### How to find the biaxial strain in the (001) plane that gives Zr3HfO8 (P-4m2) a wanted band gap

Using PBEsol in Quantum ESPRESSO 7.5, we calculate the band gap of Zr3HfO8 (P-4m2) at several settings of the biaxial strain in the (001) plane, looking for the one that gives 4.19 eV within 0.01 eV. Runs are available at -1.5, -0.75, 0, +0.75 and +1.5 % and at no other settings.

The first run, at 0 %, gives 4.10 eV. That is too low. With one run we cannot yet tell which way to go, so we try +0.75 % next and get 3.94 eV. From a linear estimate through the last two runs we get about -0.42 %, so we run at the nearest available setting, -0.75 %. It gives 4.16 eV. The last step went the right way but not far enough, so we go further, to -1.5 %. This gives 4.19 eV. That result is close enough to 4.19 eV, and we can stop.